### Finding a crystal with a set minimum direct gap among crystals that contain niobium

The question was which of 8 crystals that contain niobium has a minimum direct gap of 1.940 eV, within 0.050 eV. We calculated the minimum direct gap for one candidate at a time with LDA in VASP. Structure relaxation had been done in advance, with PBE. We used the known mean atomic mass of the candidates, listed here.

| candidate | structure | mean atomic mass (u) |
|---|---|---|
| Ta2NbSbO10 | Amm2 | 53 |
| K4NbSbO6 | P3 | 39 |
| Ta2NbVO10 | Amm2 | 48 |
| Ta2NbBiO10 | Amm2 | 59 |
| Ta2NbPO10 | Amm2 | 46 |
| LaNbPb2O6 | Pmm2 | 74 |
| NbPb2BiO6 | Pmm2 | 81 |
| Ta2NbAsO10 | Amm2 | 49 |

We used a trend from earlier results for crystals that contain niobium: those with a higher mean atomic mass mostly have a smaller minimum direct gap.

The search began with NbPb2BiO6. Its minimum direct gap was 1.788 eV. The result fell short of the target, so we went to LaNbPb2O6, whose mean atomic mass of 74 u is lower. It gave 1.974 eV. The result was within the tolerance, and the search ended with this crystal.